### Searching among films with (110) faces for a given surface energy

With PET-OMat-S+D3(BJ) in UPET, the surface energy of 13 films with (110) faces is calculated in turn to find one within 0.070 J/m² of 0.313 J/m². Known values of mean nearest-neighbour distance from earlier calculations:

```
candidate	crystal structure	film	mean nearest-neighbour distance (Å)
CsTlICl(110)	P4mm	3.4 Å	3.1647
GaSb(110)	zinc blende	13.2 Å	2.6528
CuCl(110)	zinc blende	9.4 Å	2.2590
Rb2ICl(110)	P4/mmm	5.8 Å	3.4058
BAs(110)	zinc blende	10.2 Å	2.0420
LuPO4(110)	I4_1/amd	7.2 Å	1.6642
Sc2Si2O7(110)	C2/m	10.2 Å	1.7159
InAgS2(110)	I-42d	4.1 Å	2.4375
NaI(110)	rock salt	9.0 Å	3.0961
HgSe(110)	zinc blende	11.1 Å	2.6419
Ti2GaPt2Sb(110)	I-42d	4.3 Å	2.5278
InAs(110)	zinc blende	17.2 Å	2.6408
MgSnAs2(110)	I-42d	6.5 Å	2.5987
```

Among films with (110) faces, a larger mean nearest-neighbour distance mostly goes with lower values of surface energy, according to earlier results. The search uses this.

Calculated first, GaSb(110) gives 0.664 J/m². This is above the target. A candidate with a larger mean nearest-neighbour distance should help, and NaI(110) has one, at 3.0961 Å. Its result is 0.324 J/m². Being close enough to 0.313 J/m², this crystal ends the search.